# Determination of the biaxial strain in the (001) plane that yields a prescribed band gap in Si5SnC6 (Cm)

A sequence of runs with PBEsol in the unnamed plane-wave code is carried out to identify the biaxial strain in the (001) plane at which the band gap of Si5SnC6 (Cm) equals 0.965 eV within 0.020 eV. The settings considered here are restricted to -1.2, 0, +1.2 and +2.4 %.

A first calculation at 0 % gives 0.810 eV.

As the value lies below the target and one run alone does not indicate the trend, +2.4 % is tried next, giving 1.021 eV.

A straight line through the last two runs reaches the target at about +1.8 %. The nearest available setting, +1.2 %, gives 0.953 eV.

The result is therefore sufficiently close to the target of 0.965 eV, and no further runs were needed.